### Which of the crystals of space group Immm meets a target formation energy

We look for the crystal among 13 crystals of space group Immm whose formation energy is -0.96 eV/atom, within 0.10 eV/atom, and calculate the formation energy of one candidate at a time with PBE in CP2K.

Earlier calculations supply the mean nearest-neighbour distance for all candidates, and the table below lists them.

```json
[
  {"candidate": "Zr2Ti3N5", "mean nearest-neighbour distance (Å)": 2.160},
  {"candidate": "Ta2CrC3", "mean nearest-neighbour distance (Å)": 2.167},
  {"candidate": "SnBi2SeS2", "mean nearest-neighbour distance (Å)": 2.963},
  {"candidate": "Zr2HfTiO8", "mean nearest-neighbour distance (Å)": 2.029},
  {"candidate": "AgAuBi2", "mean nearest-neighbour distance (Å)": 2.915},
  {"candidate": "TiSi2", "mean nearest-neighbour distance (Å)": 2.641},
  {"candidate": "Sc2TaNbO8", "mean nearest-neighbour distance (Å)": 2.000},
  {"candidate": "InSbSe3", "mean nearest-neighbour distance (Å)": 2.848},
  {"candidate": "Sc3In2N5", "mean nearest-neighbour distance (Å)": 2.269},
  {"candidate": "CoNi2Si6", "mean nearest-neighbour distance (Å)": 2.326},
  {"candidate": "Hf2NbC3", "mean nearest-neighbour distance (Å)": 2.285},
  {"candidate": "Ta2NbC3", "mean nearest-neighbour distance (Å)": 2.225},
  {"candidate": "SnBi2Se3", "mean nearest-neighbour distance (Å)": 3.069}
]
```

For crystals of space group Immm, earlier results link a larger mean nearest-neighbour distance to a higher formation energy in most cases, and the search relies on this link. The search starts with Zr2Ti3N5, whose formation energy comes out at -1.77 eV/atom. To raise the result, the next candidate is CoNi2Si6, whose mean nearest-neighbour distance of 2.326 Å is larger. It gives -0.39 eV/atom. From the last two results, a linear estimate places the target at a mean nearest-neighbour distance of about 2.257 Å. We choose Sc3In2N5, whose mean nearest-neighbour distance of 2.269 Å is nearest, and obtain -1.03 eV/atom. This crystal fits the target of -0.96 eV/atom, and the search concludes after three runs in total.